One candidate at a time, PBE calculations in GPAW give the band gap of 14 crystals of 5 elements, with the aim of reaching 0.97 eV within 0.20 eV. All structures used here had first been relaxed with PBEsol.

The following table lists the candidates and their mean atomic masses, which are already known.

```
candidate       structure  mean atomic mass (u)
KLaHfPbO6           F-43m                 65.97
Ba2Ca2Zn3HgO8      P4/mmm                 54.97
Cs2SnPbBr5Cl         Amm2                102.67
RbBe2BO3F2            R32                 22.26
CsRbInAgI6          F-43m                120.25
Ge2SnPbAs2P2           Cm                 85.37
Mg3Zn6Cd3Se11S       P31m                 70.97
NiPdPt2Ir4Si8          Cm                 96.80
Cs2BaSnBr5Cl         Amm2                 95.68
Mg5HgTe3Se2S           Cm                 74.58
Na2Ga2Si3GeO12         P1                 26.71
Zn2AlGa2InO8           Pm                 38.57
MgCdGeSnO6             R3                 42.40
ZrHfSi2SeS           Imm2                 72.82
```

Since earlier results for crystals of 5 elements show that those with a higher mean atomic mass mostly have a smaller band gap, the mean atomic mass of each candidate offered a guide to where its band gap would lie. The first candidate is NiPdPt2Ir4Si8, and its band gap comes out as 0.00 eV. With the value too low, a candidate with a lower mean atomic mass follows. Ge2SnPbAs2P2, whose mean atomic mass is 85.37 u, gives 0.00 eV. This is too low, so a crystal with a lower mean atomic mass is next: Mg3Zn6Cd3Se11S, whose mean atomic mass is 70.97 u. It gives 1.01 eV. This matches the target of 0.97 eV, so the search stops with this crystal.